The search covers 15 crystals that contain zirconium for a mean nearest-neighbour distance of 3.2435 Å, within 0.0300 Å. Each candidate is run separately with MACE-MPA-0 in MACE 0.3.16.

Below, the mean atomic mass of each candidate, known in advance.

```
candidate	structure	mean atomic mass (u)
ZrHf2S6	P-3m1	71.17
Sr3Zr2SnO9	P4/mmm	47.20
ZrNb5N6	P-6m2	53.32
ZrHf2Pb3O9	Pm	80.92
ZrSeS	I2_12_12_1	67.42
Zr2HfTiO8	P-1	44.73
ZrSi2GeO8	P-1	29.00
LuZr	P-6m2	133.10
Zr2HfSnO8	I-42m	50.64
BaSrZr2O6	Pm	50.34
LiZr2InNi	Cmmm	72.58
ZrTaC2	C2/m	74.05
ZrTiSi2O8	I-4m2	26.94
Sr2ZrSnO6	C2/m	48.12
BaSrZrPbO6	F-43m	61.94
```

Among crystals that contain zirconium, those whose mean atomic mass is higher have mostly shown a larger mean nearest-neighbour distance in earlier results. The search uses this as a guide.

The first candidate, Zr2HfSnO8, gives 2.0624 Å. To go up, the next choice is LuZr, whose mean atomic mass of 133.10 u is higher. It gives 3.2433 Å. This crystal fits the target, so the search stops here.